### Finding a target formation energy among crystals that contain niobium

Which of the 12 crystals that contain niobium reaches a formation energy of 0.40 eV/atom, within 0.10 eV/atom? The candidates are calculated in turn with WC, using SIESTA.

The mean atomic mass is already known for each candidate and is listed below.

```
candidate    structure  mean atomic mass (u)
HfNb3O8           C222                  48.8
TiNbW2C4          Pmm2                  69.6
TiNb2MoN4         P2/m                  48.2
Ca2NbSnO6         I4/m                  38.8
TaNbAg2O6          R-3                  58.6
LiNbO3             R-3                  29.6
Ta2NbC3           Ima2                  81.8
TaNbBi2             Cm                 173.0
TaNb2      cubic Laves                 122.3
TaNbAl6           Cmmm                  54.5
Nb4P2O           P-6m2                  64.2
TiNbGe2           Pmm2                  71.5
```

For crystals that contain niobium, earlier results indicate that a higher mean atomic mass mostly goes with a higher formation energy, and the choice of candidates is guided by this. The calculation for TaNbAg2O6, the first candidate, yields -2.05 eV/atom. Too low. We move to a higher mean atomic mass and take TaNb2, whose mean atomic mass is 122.3 u. The result is 0.15 eV/atom. The result falls short of the target. The next candidate therefore has a higher mean atomic mass: TaNbBi2 (173.0 u), which gives 0.46 eV/atom. Since this is within the tolerance, this crystal is the one that was looked for.